**A crystal with a set Young's modulus among crystals of the CsCl type**

The task is to find a crystal with a Young's modulus of 47 GPa, within 9 GPa, among 13 crystals of the CsCl type. Calculations run one by one with PBE in CP2K.

The following table gives the volume per atom of each candidate. All values come from earlier calculations.

| candidate | volume per atom (Å³) |
|---|---|
| HfRu | 17.11 |
| TiRu | 14.63 |
| ZnPb | 25.04 |
| InI | 38.57 |
| LiPt | 12.89 |
| ZrRu | 17.65 |
| TaW | 16.92 |
| InPd | 18.26 |
| AlPd | 14.66 |
| NbW | 16.92 |
| LiIn | 19.80 |
| LiAg | 16.07 |
| TiZn | 15.61 |

The search relies on earlier results for crystals of the CsCl type. In these, the Young's modulus is mostly lower where the volume per atom is larger.

Starting candidate: HfRu, with 249 GPa.

Too high. So the next pick has a larger volume per atom. ZnPb, with 25.04 Å³, gives 7 GPa.

The result is below the target. LiIn has a smaller volume per atom (19.80 Å³) and is tried next. It gives 48 GPa.

This crystal fits. The search is complete after three runs.